### Matching the strain normal to the plane of GeSn4C3 (P3m1) to a target by changing the biaxial strain in the (11-20) plane

This section finds the biaxial strain in the (11-20) plane that gives GeSn4C3 (P3m1) a strain normal to the plane of 0.53 %. The tolerance is 0.10 %. PET-MAD-S 1.6 calculations in UPET are used. Runs are possible only at -1.5, -0.75, +0.75 and +1.5 %.

The search begins at −1.5 %, which gives 1.12 %.
The last result is too high, and a crystal that is stretched in a plane usually gets thinner across it. The next setting is +0.75 %. It yields −0.56 %.
A straight line through the last two runs reaches the target at about −0.71 %. The nearest available setting is −0.75 %. It gives 0.54 %.
The target is met within the tolerance, and the search is complete.

The full list of runs is given below, in run order.

```json
[
  {"strain (%)": -1.5, "normal strain (%)": 1.12},
  {"strain (%)": 0.75, "normal strain (%)": -0.56},
  {"strain (%)": -0.75, "normal strain (%)": 0.54}
]
```